It was to be determined which of 12 crystals of space group Pm has a shear modulus of 46.9 GPa within 1.0 GPa. Candidates were calculated one after the other using SevenNet at the SevenNet-l3i5 level. The volume per atom of each candidate is known from earlier calculations and is listed below.

```
candidate     volume per atom (Å³)
CoPtSiGe                      14.2
NiPdPt2Ge4                    16.0
MnAl5Co2NiPt                  12.6
Ni2PdIrSi4                    13.5
Mg3Al2Si3N8                   10.8
Zr2HfTiN2                     15.2
Zn7HgS8                       21.0
Pd3PtSiGe3                    16.4
Ni7PdSiGe7                    13.8
NiPd2PtSi4                    14.5
GeSn5N8                       16.5
NiPt4W2Si5                    14.9
```

Earlier results for crystals of space group Pm show that those with a larger volume per atom mostly have a lower shear modulus. This is used to guide the choice of candidates.

The first candidate was NiPd2PtSi4, for which a shear modulus of 36.6 GPa was obtained. The value falls short of the target. Accordingly, Ni2PdIrSi4, whose volume per atom is smaller at 13.5 Å³, was calculated next and yielded 46.6 GPa. This crystal is therefore the one that was sought, and the search is ended.